Screening crystals that contain magnesium by formation energy

Among 9 crystals that contain magnesium, which one reaches a formation energy of -1.77 eV/atom, within 0.10 eV/atom? We calculate the formation energy with r2SCAN in the unnamed plane-wave code, candidate by candidate. For each candidate, earlier calculations provide the mean nearest-neighbour distance. These values are collected below.

```
candidate     structure  mean nearest-neighbour distance (Å)
MgZrTiO5         Cmc2_1                                1.946
MgGa2As2           Cmmm                                2.596
Mg3SeS2            Cmcm                                2.608
MgScCu2         Heusler                                2.748
MgZnTe2          Pmc2_1                                2.688
MgHgS2             P3m1                                2.486
MgRuSn4          I4/mcm                                2.843
MgHfAl2O6        P4/mmm                                1.948
Mg3Cd2Te3Se2         Cm                                2.664
```

Among crystals that contain magnesium, a larger mean nearest-neighbour distance mostly goes with a higher formation energy. Earlier results show this. It guides which candidate to try next.

We start with MgHfAl2O6. The result is -2.91 eV/atom. Below the target, so we move to a larger mean nearest-neighbour distance. MgGa2As2 (2.596 Å) yields 0.15 eV/atom. Above the target, so we move to a smaller mean nearest-neighbour distance. MgHgS2 (2.486 Å) yields -0.94 eV/atom. The search ends here without a match. From the results so far and the rule that guided the search, the wanted crystal should have a mean nearest-neighbour distance between 1.948 Å and 2.486 Å. None of the untried candidates has a mean nearest-neighbour distance in that range. The closest result was that of MgHgS2, at -0.94 eV/atom.